The goal is a band gap of 2.65 eV for SnSiO4 (Cmmm), within 0.02 eV. We change the biaxial strain in the (010) plane and calculate the band gap with r2SCAN+rVV10, using VASP. The available settings are 0, +0.5, +1 and +1.5 %. No other values can be used.

We start at 0 %. The result is 3.03 eV. The first setting was at the edge of the range. Its result is too high. The remaining settings all lie on one side of it. Next comes +0.5 %, which gives 2.89 eV. From the last two runs, a straight line points to about +1.36 %. We use +1.5 %, the nearest available setting. The result is 2.64 eV. This is close enough to 2.65 eV. We stop after three runs.